# Searching among crystals that contain nitrogen for a given maximum zone-centre phonon frequency without LO shift

One at a time, candidates from 11 crystals that contain nitrogen are calculated with MACE-MPA-0 in MACE, until one shows a maximum zone-centre phonon frequency without LO shift of 614 cm⁻¹ within 8 cm⁻¹.

The table below gives the mean atomic mass of every candidate, which is known in advance.

```
candidate   structure  mean atomic mass (u)
Sc4BN5           R-3m                    26
Zr4HfTiN6          Pm                    56
Sc5InN6         P-3m1                    35
Zr2HfTaN4        P4mm                    75
ZrNb2CN2         Immm                    53
Hf2TaN           Cmmm                   138
InBPN          Pmc2_1                    43
Sc4AlIn3N8         Pm                    41
TaCrN2         P4/mmm                    65
Ta2NbN3           P-6                    83
VBeN2        P6_3/mmc                    22
```

The choice is guided by a trend seen in earlier results for crystals that contain nitrogen: those with a higher mean atomic mass mostly show a lower maximum zone-centre phonon frequency without LO shift. The search starts with Hf2TaN, whose maximum zone-centre phonon frequency without LO shift comes out as 448 cm⁻¹. The result is below the target. The next candidate, Zr2HfTaN4, has a lower mean atomic mass of 75 u and gives 522 cm⁻¹. That is too low, so a crystal with a lower mean atomic mass comes next: Sc5InN6, whose mean atomic mass is 35 u. It gives 616 cm⁻¹. This crystal is the one that was looked for, so the search ends after three runs.